The task is to find a crystal with a lattice parameter a of 5.725 Å among 12 crystals of space group Pm-3m that contain silicon. A result within 0.040 Å counts. We run r2SCAN in the unnamed code, one candidate at a time.

To guide the choice, we use the mean atomic mass. It is known for all candidates, as listed below.

| candidate | mean atomic mass (u) |
|---|---|
| Pd3RuSi8 | 53.75 |
| Ca3SiO | 32.86 |
| Pd3PtSi8 | 61.59 |
| Ni3RuSi8 | 41.82 |
| NiRu3Si8 | 48.88 |
| Ca3SiN | 32.47 |
| CoPd3Si8 | 50.24 |
| TiPd3Si8 | 49.32 |
| NbSi3N4 | 29.15 |
| Ni3PdSi8 | 42.26 |
| Si4Ge3Sn | 56.12 |
| NiPd3Si8 | 50.22 |

In earlier results for crystals of space group Pm-3m that contain silicon, mean atomic mass and lattice parameter a mostly rise together. So we pick candidates by their mean atomic mass.

1. Candidate one is CoPd3Si8, with a result of 5.635 Å.
2. To bring the value up, the next candidate has a higher mean atomic mass: Pd3RuSi8 (53.75 u). The result is 5.708 Å.

That is our crystal. In total we made two runs.